# Tuning the volume per atom of MgHgS2 (P-4m2) by adjusting the biaxial strain in the (001) plane

The target is a volume per atom of 23.56 Å³ for MgHgS2 (P-4m2), to within 0.04 Å³. Runs with PBEsol in VASP at different values of the biaxial strain in the (001) plane are used to locate it. We were able to run the calculations at -3.6, -2.4, -1.2 and 0 %, and at no other settings.

We begin at -2.4 %, which yields 23.62 Å³. With the value too high, the choice of the next setting follows from the fact that stretching a crystal usually gives it more volume. Accordingly, -3.6 % is tried next, and it yields 23.44 Å³. Since the settings -3.6 % and -2.4 % are neighbours and their results bracket the target of 23.56 Å³ without either falling within the tolerance, no available setting satisfies the requirement. The closest is -2.4 %, which gives 23.62 Å³. A straight-line estimate puts the target at about -2.8 %.